**TaAl3 (I4/mmm): density of states near the Fermi level against thickness of a film with (100) faces**

The density of states near the Fermi level of TaAl3 (I4/mmm) should come to 0.61 states/eV per atom, within 0.03 states/eV per atom. Runs with PBE in GPAW 26.7.0 search for the thickness of a film with (100) faces that gives it. The only available settings are 3.9, 5.8, 7.7 and 9.7 Å.

First run at 7.7 Å: 0.52 states/eV per atom. This is below the target. With a single run the direction is unclear, so 9.7 Å is tried next: 0.45 states/eV per atom. The last step moved away from the target, so the search turns to 5.8 Å, on the other side. It gives 0.60 states/eV per atom. This is within tolerance of the target, so the search ends.